We wish to identify which of 14 crystals of space group I4/mmm that contain germanium comes within 0.1 g/cm³ of a density of 6.0 g/cm³. Each candidate is calculated separately in the unnamed plane-wave code with PBEsol. To guide the search we use the mean atomic mass, which is known for each candidate and shown in the following table.

| candidate | mean atomic mass (u) |
|---|---|
| CeMn2Ge2 | 79 |
| Sc2FeGe2Sn4 | 85 |
| Sc2Ga4FeGe2 | 63 |
| Zn3Ge2As2O2 | 58 |
| FeSiGe | 52 |
| VCo2Ge2 | 63 |
| TaNbGe | 115 |
| Cu3Ge | 66 |
| LaRu2Ge2 | 97 |
| Ni2Si2Ge | 49 |
| MoGe2 | 80 |
| SrZn2Ge2 | 73 |
| Ni3PtSi4Ge4 | 65 |
| LaNi2Ge2 | 80 |

Earlier results for crystals of space group I4/mmm that contain germanium show that those with a higher mean atomic mass mostly have a higher density. We use this trend to guide our choice. We begin with Sc2Ga4FeGe2. Its density comes out as 6.3 g/cm³. The result exceeds the target. Following the rule of thumb, we move to a lower mean atomic mass and calculate Zn3Ge2As2O2, whose mean atomic mass is 58 u. The result is 6.3 g/cm³. Since the value is too high, the next candidate should have a lower mean atomic mass. We take FeSiGe (52 u) and find 6.6 g/cm³. The result for FeSiGe has moved away from the target, contrary to the rule of thumb. This shows that the mean atomic mass is not the only factor that matters. We are above the target, so we look for a lower mean atomic mass. The choice falls on Ni2Si2Ge, with 49 u, which gives 6.0 g/cm³. This crystal meets the target within the tolerance, which concludes the search.